### Target lattice parameter a for Ga4SeS3 (P3m1), varying the pressure

Goal: find the pressure at which the lattice parameter a of Ga4SeS3 (P3m1) reaches 3.618 Å, within 0.004 Å. Calculations with PET-OMat-S+D3(BJ) in UPET answer this. We can run at 0, 1, 2 and 4 GPa, nothing in between.

Run one is at 0 GPa and gives 3.642 Å. Pressure usually shortens the lattice parameters. With the current value too high, that points to 2 GPa, which gives 3.601 Å. Following a straight line through the last two runs, about 1.2 GPa should hit the target. At 1 GPa, the nearest setting available, the result is 3.620 Å. Close enough to 3.618 Å, and the search stops here.